## Search for the biaxial strain in the (001) plane that yields a target density in TiN (rock salt)

For TiN (rock salt), the biaxial strain in the (001) plane yielding a density of 5.285 g/cm³ to within 0.009 g/cm³ is sought. optB88-vdW calculations with CP2K are used for this purpose. Only the settings 0, +0.75, +1.5 and +2.25 % were accessible to the calculations.

At +1.5 %, a value of 5.227 g/cm³ is obtained. 0 % was tried next, because the value so far was too low and stretching a crystal usually lowers its density. It gave 5.350 g/cm³. From a straight line through the two most recent results, the target is expected at about +0.79 %. At +0.75 %, the nearest available setting, 5.289 g/cm³ is obtained. The result falls within the tolerance, and the search was terminated at this point.